InP (wurtzite): vary biaxial strain in the (10-10) plane until the density is 4.672 g/cm³ (tolerance 0.007 g/cm³). Calculated with PET-OMat-S using UPET. Runs are available only at -2.4, -1.6, -0.8 and 0 %.

At 0 %: 4.577 g/cm³. −0.8 % was chosen next because stretching a crystal usually lowers its density and the value so far is too low. It gives 4.625 g/cm³. Estimate by straight line: −1.58 %. Next run at −1.6 %: 4.673 g/cm³. This is within the tolerance around the target of 4.672 g/cm³, so the search ends here after three runs.